In this section I look among 14 crystals that contain calcium for one whose formation energy is -2.5944 eV/atom, to within 0.1000 eV/atom. Each candidate was calculated in turn with PBEsol, using VASP.

I begin with the volume per atom of the candidates, known from earlier calculations and given in the table below.

| candidate | structure | volume per atom (Å³) |
|---|---|---|
| Ca2SbBr | P-6m2 | 36.62 |
| CsKCa2P2 | Pmmm | 34.81 |
| SrCaSbI | Pmmm | 34.52 |
| BaCaSn2O6 | Imm2 | 13.43 |
| Ca4GeBr4 | P-43m | 34.50 |
| SrCaHf2O6 | P4/mmm | 13.57 |
| CaAg | Cmcm | 25.89 |
| Ca3ZnO4 | Cmmm | 12.61 |
| CaTi2Pb2 | P4/nmm | 25.17 |
| Ba2SrCaTi4O12 | I4mm | 12.14 |
| Sr2CaTi3O9 | P4/mmm | 11.67 |
| BaCaO2 | P-6m2 | 16.89 |
| CaRh2P2 | I4/mmm | 15.30 |
| CaCdC2O6 | R-3 | 11.84 |

Earlier results for crystals that contain calcium show that those with a larger volume per atom mostly have a higher formation energy. I use this to guide the choice of the next candidate.

A first calculation, for Ba2SrCaTi4O12, gives -3.2540 eV/atom.

Too low. The next choice is therefore CaRh2P2, with a larger volume per atom of 15.30 Å³. Its result is -1.0372 eV/atom.

From the last two results, a linear estimate gives a volume per atom of about 13.08 Å³ for the target. The candidate left with the closest volume per atom is BaCaSn2O6 (13.43 Å³), and it gives -2.2995 eV/atom.

The straight line through the previous two points meets the target at a volume per atom near 12.99 Å³. I chose Ca3ZnO4, at 12.61 Å³, as the nearest remaining candidate and found -2.5969 eV/atom.

That matches the target of -2.5944 eV/atom, and the search among the crystals is complete.